The target is a minimum direct gap of 2.76 eV ± 0.10 eV. Among 15 crystals that contain tin, candidates are calculated one by one using PBE+rVV10L (VASP). All structures had been relaxed with PBE prior to these calculations. Prior values of mean atomic mass for every candidate are given in the table below.

| candidate | structure | mean atomic mass (u) |
|---|---|---|
| Sr2TiSnO6 | Amm2 | 43.8 |
| SrSnO3 | I4/mcm | 50.9 |
| Ge3Sn2Te5 | Cm | 109.3 |
| MgSnO3 | R-3 | 38.2 |
| Ba2SrTi2SnO9 | Cmmm | 48.0 |
| Ge2SnN4 | P2_1/m | 45.7 |
| TiSnPb2O6 | R3m | 67.7 |
| SrSnO3 | cubic perovskite | 50.9 |
| Si3SnO8 | Fmm2 | 27.6 |
| SnO2 | Pbcn | 50.2 |
| SrSnO3 | P4/mbm | 50.9 |
| Ge3Sn2Te5 | C2/m | 109.3 |
| Zr3SnO8 | I-42m | 43.4 |
| TiSnPb2O6 | P4mm | 67.7 |
| SnPb4Te2Se3 | R3m | 144.0 |

Previous results for crystals that contain tin establish a tendency for the minimum direct gap to be smaller where the mean atomic mass is higher. The search makes use of this. The search starts with TiSnPb2O6 (P4mm): 2.07 eV. The last value lies below the target. Moving to a lower mean atomic mass, Ba2SrTi2SnO9 (48.0 u) is calculated, and 2.34 eV is obtained. The result is too low. Next is a crystal with a lower mean atomic mass: MgSnO3, with 38.2 u. It gives 2.78 eV. This is the crystal that was sought, and the search ends.